## Which of the crystals that contain scandium has the wanted effective hole mass

Among 9 crystals that contain scandium, we search for an effective hole mass of 1.511 mₑ, with a tolerance of 0.060 mₑ. The effective hole mass is calculated for one candidate after another, with optB88-vdW in VASP. The relaxation of the structures was done beforehand, with PBEsol. Below is the minimum direct gap of each candidate. These numbers are from earlier calculations.

```
candidate          minimum direct gap (eV)
LuScSi2O7 (C2)                        4.88
Sc3Al2N5 (C2/m)                       1.48
ScH2F (P4/mmm)                        2.21
ScAlN2 (Pna2_1)                       2.63
ScInSi2O7 (C2)                        3.66
Sc2AlGaO6 (P-6m2)                     3.44
YScAl2O6 (P4/mmm)                     2.54
ScAlO3 (R3c)                          4.86
ScAgO2 (P6_3/mmc)                     2.80
```

For crystals that contain scandium, earlier results show that the minimum direct gap and the effective hole mass mostly rise together. So a larger minimum direct gap points to a larger effective hole mass. I chose candidates with this in mind.

The first candidate is ScAlN2. Its effective hole mass comes out as 0.866 mₑ.

That value is too low. We move to a larger minimum direct gap and take ScInSi2O7, whose minimum direct gap is 3.66 eV. The result is 2.268 mₑ.

A straight line through the last two results puts the target at a minimum direct gap of about 3.10 eV. Of the crystals left, ScAgO2 comes closest, at 2.80 eV. It gives 1.472 mₑ.

This is within the tolerance of the target. So this is the crystal we were looking for.